Calculations with PBEsol in VASP are used to find out which strain along [100] under uniaxial stress brings the volume per atom of LaYAl2O6 (I-42m) to 10.439 Å³, to within 0.009 Å³. Calculations can only be carried out at the following settings: -1.6, -0.8, 0, +0.8 and +1.6 %.

The search starts at 0 %, where the result is 10.418 Å³. At this stage the value is too low. Since stretching a crystal usually gives it more volume, the search moved to +0.8 %, and the calculation there gave 10.464 Å³. Between 0 % and +0.8 % there are no further settings to try, and the target of 10.439 Å³ lies between their results without either being within the tolerance. The closest result is 10.418 Å³, obtained with 0 %. A straight line between the two points crosses the target at about +0.37 %.